# Finding the pressure that gives BaTiV2O8 (I-4m2) a desired lattice parameter c

Suppose we need the lattice parameter c of BaTiV2O8 (I-4m2) to be 5.996 Å, within 0.005 Å. Calculations with LDA in VASP tell us which pressure achieves this. Calculations are available only at the following settings: 0, 1.5, 3 and 6 GPa.

At 0 GPa, the first run gives 6.039 Å. With the result too high, we can rely on a simple physical fact: pressure usually shortens the lattice parameters. The setting that this suggests next is 1.5 GPa, and it gives 6.025 Å.

Drawing a straight line through the two most recent results, the target lies at roughly 4.6 GPa. At the nearest setting, 6 GPa, the result is 5.984 Å. Since the results at 1.5 GPa and 6 GPa bracket the target, the next run is at 3 GPa, in between, and it yields 6.011 Å. The search ends without a match. The target of 5.996 Å lies between the results for 3 GPa and 6 GPa, two neighbouring settings, yet neither is close enough. Of the two, 6 GPa comes nearest, with 5.984 Å. Interpolating linearly between them places the target at roughly 4.7 GPa.